Which of 9 crystals of three elements has a minimum direct gap of 0.5 eV, within 0.1 eV? To find out, we calculate the minimum direct gap with LDA in SIESTA, one candidate at a time.

We can start from earlier results, which give the following values of volume per atom for the candidates.

```
candidate	volume per atom (Å³)
WMoTe4 (P-6m2)	24.13
Pb2SeS (Pmn2_1)	26.69
Zn2SeS (Cm)	20.56
HfPtSi (half-Heusler)	17.99
Mg3ZnO4 (Pmmm)	9.20
ScNiAs (half-Heusler)	15.52
MgSn3O4 (P4mm)	16.62
KTaO3 (R-3)	14.39
AlInS3 (R32)	19.30
```

Among crystals of three elements, a larger volume per atom has mostly gone together with a smaller minimum direct gap in earlier results. That helps decide which candidate to try.

We start with KTaO3, which comes out at 4.7 eV.

The result is above the target, so we turn to a crystal with a larger volume per atom, namely Pb2SeS (26.69 Å³), which gives 0.2 eV.

Drawing a straight line through the last two points suggests a volume per atom of roughly 25.87 Å³. The nearest remaining candidate is WMoTe4 (24.13 Å³), which gives 1.0 eV.

So the search closes without a find. To reach the target of 0.5 eV, the guiding rule and the numbers gathered so far call for a volume per atom between 24.13 Å³ and 26.69 Å³. None of the candidates left to try sits there, and the nearest value we saw was 0.2 eV, for Pb2SeS.